The question was which of 10 point defects in crystals that contain bismuth reaches a maximum gap near the Fermi level of 1.02 eV within 0.07 eV, and we answered it by calculating one candidate at a time with PBE in the unnamed plane-wave code. For each candidate the distance to the site's neighbours is already known from earlier calculations:

| candidate | crystal structure | defect | mean distance to neighbours (Å) |
|---|---|---|---|
| InBiSe3 | – | Ga-doped, sheet, cell of 35 atoms | 3.02 |
| ScBiO3 | R3c | Mn-doped, cell of 30 atoms | 2.08 |
| TaNb2BiO10 | Amm2 | Hf-doped, cell of 28 atoms | 2.01 |
| NbBiO4 | Pnna | N-doped, cell of 48 atoms | 2.05 |
| Bi2Sb2Te2SeS3 | – | 12.5% Si, sheet | 2.18 |
| BiSbTe2Se | P-1 | P-doped, cell of 30 atoms | 2.70 |
| V3Bi3N8 | Pm | Sn-doped, cell of 28 atoms | 2.08 |
| NaTi2BiO6 | C2/m | N-doped, cell of 30 atoms | 2.00 |
| Ca2NbBiO6 | Amm2 | Ta-doped, cell of 40 atoms | 1.86 |
| Bi4Te3S3 | – | As-doped, sheet, cell of 20 atoms | 2.84 |

Among point defects in crystals that contain bismuth, a larger distance to the site's neighbours has mostly gone with a smaller maximum gap near the Fermi level in earlier results, and this guides which candidate to try.

We started with As-doped Bi4Te3S3, which gives 0.71 eV.

As this falls short of the target, we moved to P-doped BiSbTe2Se, a crystal with a smaller distance to the site's neighbours (2.70 Å), which gives 0.36 eV.

The result for P-doped BiSbTe2Se moved away from the target, against the rule of thumb, so the distance to the site's neighbours is clearly not all that counts. We continued the search nonetheless. Since the result is too low, we chose Bi2Sb2Te2SeS3 with 12.5% Si, whose distance to the site's neighbours is smaller at 2.18 Å, and obtained 0.46 eV.

Since the result is too low, we chose Ta-doped Ca2NbBiO6, whose distance to the site's neighbours is smaller at 1.86 Å, and obtained 3.21 eV.

This is too high, so we turned to a crystal with a larger distance to the site's neighbours: Mn-doped ScBiO3, whose distance to the site's neighbours is 2.08 Å, gives 1.04 eV.

With this the target of 1.02 eV is met within the tolerance, and this crystal is the answer.